Searching crystals that contain molybdenum for a crystal with a target mean nearest-neighbour distance

The task was to identify, among 10 crystals that contain molybdenum, a crystal with a mean nearest-neighbour distance of 1.87 Å ± 0.02 Å. I calculated candidates one by one using PBEsol in VASP 6.6.1. Known mean atomic mass of the candidates:

\begin{tabular}{lr}
\hline
candidate & mean atomic mass (u) \\
\hline
Ti3MoSi2 (Fmm2) & 49 \\
CrMoP2 (P-3m1) & 52 \\
CrMoN2 (R-3m) & 44 \\
ZrHfMoN3 (P-3m1) & 68 \\
Ti2IrMo (Heusler) & 96 \\
HfNbCr2Mo4 (P4/mmm) & 95 \\
TiWMoC2 (R3m) & 70 \\
ZrTaWMoSi8 (P2) & 65 \\
Cs4MoS4 (P-43m) & 84 \\
ZrMoO5 (Pm) & 38 \\
\hline
\end{tabular}

I guide the choice by a trend seen in earlier results for crystals that contain molybdenum: those with a higher mean atomic mass mostly have a larger mean nearest-neighbour distance. My first calculation was for TiWMoC2. It gave 2.11 Å. Since the value exceeds the target, I took CrMoP2, whose mean atomic mass is lower at 52 u. The result was 2.34 Å. The result for CrMoP2 moved away from the target, against the rule of thumb, so mean atomic mass alone does not settle the matter. I continued the search. To bring the value down, I picked ZrMoO5, with a lower mean atomic mass (38 u), and got 1.88 Å. With this result inside the tolerance, I have found the crystal, after three runs.